Which of 11 crystals with the Heusler structure has a shear modulus of 17.8 GPa, within 2.0 GPa? We calculate the shear modulus with PBEsol in VASP, one candidate at a time.

From earlier calculations, the mean nearest-neighbour distance of each candidate is known:

```
candidate  mean nearest-neighbour distance (Å)
MgInAg2                                   2.87
LiCo2Sn                                   2.53
YInAg2                                    2.98
Li2InAg                                   2.77
CoRu2Sn                                   2.65
TiTaCu2                                   2.65
Li2InCd                                   2.85
Li2TlPb                                   3.00
Zn2RhRu                                   2.58
LiAl2Pd                                   2.62
LaMg2Ag                                   3.10
```

Among crystals with the Heusler structure, earlier results link mean nearest-neighbour distance and shear modulus: those with a larger mean nearest-neighbour distance mostly have a lower shear modulus. This helps us pick. We start with MgInAg2. The result is 25.1 GPa. Above the target. Next candidate: YInAg2, with a larger mean nearest-neighbour distance of 2.98 Å. Result: 28.5 GPa. This is further from the target, not closer. So mean nearest-neighbour distance does not explain everything. The search continues after YInAg2. Since the result is too high, we choose a crystal with a larger mean nearest-neighbour distance. This is LaMg2Ag, at 3.10 Å. Its result is 18.2 GPa. The result is within the tolerance of the target. We have found the crystal.